**Screening crystals that contain nickel for a target density**

Suppose a density of 12.79 g/cm³ is required, within 0.40 g/cm³. Which of 12 crystals that contain nickel provides it? We calculate candidates one at a time, using the unnamed plane-wave code with r2SCAN+rVV10.

Already available for each candidate is its mean atomic mass, as listed here.

```
candidate              mean atomic mass (u)
Fe7Ni2 (P-31m)                        56.48
InNiSb (half-Heusler)                 98.42
SrTiNiAs2 (I-4m2)                     68.80
Mg2NiO3 (Immm)                        25.88
NbNiO4 (P2/c)                         35.93
ZrNiGe (P6_3mc)                       74.18
NiW2 (fluorite)                      142.12
FeNiPt2 (P4/mmm)                     126.17
LiNiSO (P3m1)                         28.42
Al3CoNi2 (P-3m1)                      42.88
Nb2VNi (Ama2)                         73.86
Ni3Ge (Cu3Au type)                    62.18
```

Earlier results for crystals that contain nickel show that those with a higher mean atomic mass mostly have a higher density. This guides the choice of the next candidate. To start, we take NbNiO4, which gives 5.86 g/cm³. As the value falls short of the target, the next candidate should have a higher mean atomic mass. This is FeNiPt2, at 126.17 u, which gives 15.67 g/cm³. Drawing a straight line through the last two points suggests a mean atomic mass of roughly 99.68 u. We take InNiSb, with 98.42 u, and obtain 8.27 g/cm³. Taken together, the results so far and the rule that guided the search place the wanted crystal at a mean atomic mass between 98.42 u and 126.17 u. None of the untried candidates falls in that interval, so the search ends here without a match. The closest result was that of FeNiPt2, at 15.67 g/cm³.